Among 14 crystals of space group Fm-3m, a crystal with a Young's modulus of 57.4 GPa, to within 8.0 GPa, was sought. Candidates were calculated one after another with SevenNet-0, using SevenNet 0.13.0. Earlier calculations had already provided the volume per atom for each candidate, as shown below.

```
candidate  volume per atom (Å³)
CsGaCl3                    29.8
Ca6TiO8                    14.3
Sr2HfTiO6                  13.2
Na2NbVO6                   11.8
Rb2CdHgF6                  19.1
K2TaNbO6                   13.2
TiRuPb2O6                  12.6
Ba2TiTaO6                  13.7
Sr2CuAsO6                  11.8
LaYTi2S6                   19.5
Ba2LaPO6                   14.4
Ba2NbAlO6                  13.2
Ca2CuWO6                   12.3
K2NiAgF6                   15.2
```

The choice of candidates was guided by earlier results for crystals of space group Fm-3m, in which the Young's modulus was mostly lower where the volume per atom was larger.

Ba2LaPO6 was calculated first, and its Young's modulus was found to be 152.0 GPa. Being too high, the result led to the choice of LaYTi2S6, a crystal with a larger volume per atom of 19.5 Å³, which yielded 77.7 GPa. As the value exceeded the target, the next candidate was CsGaCl3, whose volume per atom was larger at 29.8 Å³. The result was 28.3 GPa. The search, which comprised three runs in total, did not produce the wanted crystal. Its guiding rule and the results obtained up to that point required a volume per atom from 19.5 Å³ to 29.8 Å³, and no remaining candidate met this condition. The nearest result, 77.7 GPa, belonged to LaYTi2S6.